The target is a mean nearest-neighbour distance of 2.3200 Å for Co3NiSi8 (C2/m), with a tolerance of 0.0007 Å. The setting varied is biaxial strain in the (001) plane. Each run is a PBE calculation in CP2K. The settings that can be computed are -1, -0.5, 0, +0.5 and +1 %.

At 0 %, the first result is 2.3142 Å. A value that is too low calls for a change of setting. It is known that stretching a crystal usually moves its atoms apart. This points to +1 %. With +1 %, the value is 2.3197 Å. This is within the tolerance of the target. The search ends.